Search for the biaxial strain in the (001) plane at which Si3C5 (P-43m) reaches a given density

Goal: a density of 3.262 g/cm³ for Si3C5 (P-43m), within 0.005 g/cm³, by varying the biaxial strain in the (001) plane. All runs use PBE in VASP. Runs are possible only at -2.25, -1.5, -0.75 and 0 %.

Run 1 at −2.25 %: 3.338 g/cm³. It is known that stretching a crystal usually lowers its density. As the value so far is too high, −1.5 % is chosen next and yields 3.301 g/cm³. The linear estimate from the last two runs is about −0.71 %. The next run uses the nearest available setting, −0.75 %, and gives 3.265 g/cm³. With this result inside the tolerance, the search for 3.262 g/cm³ is complete.